Which of 10 crystals that contain yttrium has a mean nearest-neighbour distance of 2.703 Å, to within 0.040 Å? We calculate the mean nearest-neighbour distance with CHGNet 0.3.0 in the chgnet package, one candidate at a time.

Each candidate's mean atomic mass is already available. The table below collects these values.

| candidate | structure | mean atomic mass (u) |
|---|---|---|
| Y2BiSbO7 | Imma | 56.41 |
| Y2AlInN4 | P3m1 | 46.96 |
| YSn3 | Cu3Au type | 111.26 |
| Y2Sc2Si3 | P-6m2 | 50.28 |
| Y3TaO7 | C222_1 | 50.88 |
| Y2ZnNiO6 | R-3 | 39.79 |
| YSb | rock salt | 105.33 |
| LaY3O6 | R3 | 50.16 |
| Y2AlN3 | Immm | 41.14 |
| La2YAlO6 | P4/mmm | 48.97 |

Among crystals that contain yttrium, a higher mean atomic mass has mostly gone together with a larger mean nearest-neighbour distance in earlier results, and this guides our choice.

The first candidate is Y2AlInN4, and its mean nearest-neighbour distance comes out as 2.103 Å. The result is below the target. We therefore try Y2BiSbO7, with a higher mean atomic mass of 56.41 u, and obtain 2.135 Å. This is too low, so we turn to a crystal with a higher mean atomic mass: YSb, whose mean atomic mass is 105.33 u. It gives 3.108 Å. After three runs, the search ends without a match. Taken together, the results so far and the rule that guided the search place the wanted crystal at a mean atomic mass between 56.41 u and 105.33 u, yet none of the untried candidates falls in that range. The closest result was that of YSb, at 3.108 Å.